The aim is to find the biaxial strain in its plane at which the film height of TaSnSeS3 (single layer) reaches 2.910 Å, within 0.009 Å. Calculations with PBEsol in GPAW 26.7.0 are used. Calculations are available only at 0, +1, +2 and +4 %.

A first run at 0 % gives 2.987 Å. With the value of the first run too high at the extreme setting, the search can proceed in one direction only. It continues with +1 %, giving 2.957 Å. A straight line through the two latest results meets the target near +2.6 %, so +2 % is run next. It gives 2.928 Å. The direction was right, the step too short. A run further on, at +4 %, gives 2.881 Å. The target of 2.910 Å lies between the results for +2 % and +4 %, which are neighbouring settings, yet neither result is within tolerance. The search ends without a match. The nearest result, 2.928 Å, comes from +2 %. Linear interpolation places the target at about +2.8 %.